We look among 12 crystals of space group R3m that contain phosphorus for an elastic constant C12 of 41.6 GPa, within 1.0 GPa. The elastic constant C12 is computed for a single candidate at a time, using PET-MAD-S 1.6 in UPET 0.3.1.

Earlier calculations give the volume per atom of each candidate. The table lists them.

```
candidate   volume per atom (Å³)
ZnGeAsP                    21.50
ZnSiSbP                    23.32
BaAg4SbP                   23.07
Ga4SbAsP4                  22.60
Ga5As2P3                   21.22
Mg2Pb2As3P                 28.70
ZnRuP2                     18.70
Zn2Pb2As3P                 25.97
Cu2PBr                     19.52
Al5SbAs3P                  23.65
Al2PN                      14.89
B4SbAs2P                   14.26
```

Earlier results give a useful hint, at least for crystals of space group R3m that contain phosphorus. The volumes per atom and elastic constants C12 mostly move in opposite directions. So a candidate with a larger volume per atom likely has a lower elastic constant C12.

Al2PN comes first. It gives 60.4 GPa. That is too high. So the next crystal should have a larger volume per atom. We pick Cu2PBr, with 19.52 Å³. It gives 42.0 GPa. So the search has found its crystal. It took two runs.